Searching crystals of space group P-6m2 for a target maximum zone-centre phonon frequency without LO shift

The aim is to find, among 11 crystals of space group P-6m2, one with a maximum zone-centre phonon frequency without LO shift of 614.59 cm⁻¹ to within 20.00 cm⁻¹. Each candidate was calculated in turn with PET-MAD-S 1.6 in UPET. For each candidate, the volume per atom from earlier calculations is as follows:

| candidate | volume per atom (Å³) |
|---|---|
| BaAlGe | 28.3 |
| Mg2MoN2Cl | 12.9 |
| Rh9Mo | 14.0 |
| ZrV9 | 14.6 |
| Ti4InGeC2 | 14.2 |
| Cs4SnPCl3 | 46.6 |
| Pb6SeS5 | 33.1 |
| SnPbBi2 | 40.0 |
| ScZn2Te3Cl | 24.2 |
| TaNb3N4 | 10.7 |
| Na6SeC | 22.3 |

Among earlier results for crystals of space group P-6m2, those with a larger volume per atom mostly have a lower maximum zone-centre phonon frequency without LO shift, which guides the choice here.

Starting with BaAlGe, we obtain 340.01 cm⁻¹.

The value is too low, so the next candidate, Mg2MoN2Cl, has a smaller volume per atom (12.9 Å³). It yields 629.78 cm⁻¹.

This meets the target of 614.59 cm⁻¹, so it is the crystal in question.